### Screening films with (110) faces for a chosen value of the ionisation energy

The question here is which of 14 films with (110) faces has an ionisation energy of 3.980 eV, within 0.200 eV. The ionisation energy is calculated for one candidate at a time with r2SCAN in VASP.

Values of the mean nearest-neighbour distance, known from earlier calculations, are collected below for all candidates.

| candidate | crystal structure | film | mean nearest-neighbour distance (Å) |
|---|---|---|---|
| BaSe(110) | rock salt | 11.6 Å | 3.23 |
| HfSiO4(110) | I4_1/amd | 4.6 Å | 1.72 |
| TiRuTe(110) | half-Heusler | 6.4 Å | 2.54 |
| Na2Se(110) | antifluorite | 4.8 Å | 2.83 |
| MgO(110) | zinc blende | 11.4 Å | 1.93 |
| GaCuTe2(110) | I-42d | 8.5 Å | 2.55 |
| AlN(110) | zinc blende | 9.3 Å | 1.84 |
| InCuSe2(110) | I-42d | 8.2 Å | 2.42 |
| SiO2(110) | I-42d | 8.8 Å | 1.58 |
| BiVO4(110) | I4_1/amd | 5.2 Å | 1.80 |
| HfSi2C3(110) | Cmc2_1 | 5.0 Å | 1.87 |
| Rb2SiF6(110) | Fm-3m | 8.9 Å | 1.97 |
| Cd3SeS2(110) | Cmc2_1 | 6.3 Å | 2.51 |
| CdS(110) | zinc blende | 10.3 Å | 2.50 |

Among films with (110) faces, a larger mean nearest-neighbour distance has mostly gone with a lower ionisation energy in earlier results, and the choice of candidates follows this. With HfSiO4(110) as the first candidate, the result is 8.184 eV. With the value too high, Na2Se(110) follows, having a larger mean nearest-neighbour distance of 2.83 Å. It gives 4.556 eV. Too high a result points to a larger mean nearest-neighbour distance, and BaSe(110), at 3.23 Å, is calculated next, yielding 3.912 eV. The tolerance is satisfied, which identifies this crystal as the one the search was looking for.